We calculate the band gap of 12 crystals that contain gallium one by one with PBE+D3 in GPAW until one reaches 1.56 eV within 0.06 eV. A relaxation with r2SCAN provides the crystal structures used here. Each candidate comes with a known mean atomic mass, collected in the table below.

\begin{tabular}{lrr}
\hline
candidate & structure & mean atomic mass (u) \\
\hline
GaInSb2 & P-4m2 & 107.02 \\
GaAlSb2 & Pmc2\_1 & 85.06 \\
Al5Ga3As8 & Cm & 58.97 \\
AlGa2In3Sb6 & C222 & 103.45 \\
Al5Ga3Sb3As5 & Cm & 67.75 \\
GaPO4 & I-4 & 27.45 \\
AgGaS2 & I-42d & 60.43 \\
AlGaS3 & C2/m & 38.58 \\
AlGaBi2 & Pmc2\_1 & 128.67 \\
Ga3SbAs2 & P3m1 & 80.13 \\
Al5Ga3Sb7As & P1 & 79.46 \\
GaInAg2Se4 & I-4 & 89.52 \\
\hline
\end{tabular}

For crystals that contain gallium, earlier results link a higher mean atomic mass to a mostly smaller band gap, and the search relies on this link.

Our first calculation, for AlGaBi2, gives a band gap of 0.00 eV.

This is too low, so we turn to a crystal with a lower mean atomic mass: AlGa2In3Sb6, with 103.45 u, which gives 0.00 eV.

We continue with Al5Ga3Sb3As5, whose mean atomic mass is lower at 67.75 u, because the last result is too low. This yields 0.32 eV.

The result is too low. A lower mean atomic mass points to AlGaS3, with 38.58 u, and the calculation gives 1.59 eV.

This crystal meets the target of 1.56 eV, and the search stops.